# Selecting from films that contain sulfur by ionisation energy

The question was which of 14 films that contain sulfur came to an ionisation energy of 4.83 eV, within 0.07 eV. Candidates were calculated one after the other with PBE in GPAW.

Earlier calculations had given the band gap for every candidate. These values are listed below.

```
candidate       crystal structure                    film  band gap (eV)
Sn2PbS3(10-10)              P-3m1                   3.6 Å            0.6
CdPbSeS(11-20)                R3m                   8.3 Å            1.4
PbS(110)                rock salt                  12.7 Å            1.2
In2TeS(100)                Pmn2_1                   4.3 Å            1.1
In2CS(11-20)                  R3m                   5.8 Å            0.4
BaZrS3(001)                  Pnma                   3.5 Å            0.7
NaS2(110)                   I-42d                  10.3 Å            1.8
LiGaS2(110)                 I-42d                   4.0 Å            3.1
PtTeS(11-20)                 P3m1                   3.8 Å            0.6
Ge2TeS(010)                    Cm                   6.0 Å            0.8
Al2Rh4S9(0001)                  –  8 Å, Al at the surface            0.8
PbSnS2(10-10)                R-3m                   4.8 Å            0.9
Si5S8O2(110)                    –  10 Å, O at the surface            3.1
MgSnPb4S6(110)               P2/m                   3.6 Å            0.3
```

Guide for the choice: in earlier results for films that contain sulfur, those with a larger band gap mostly also had a higher ionisation energy.

A first calculation on Al2Rh4S9(0001) gave an ionisation energy of 6.10 eV. Result too high. Moved to a smaller band gap with MgSnPb4S6(110) (0.3 eV): 3.83 eV. The last result was below the target. Next was BaZrS3(001), chosen for its larger band gap of 0.7 eV, and it gave 4.80 eV. Its result lay within the tolerance, so this was the crystal looked for. The search ended after three runs.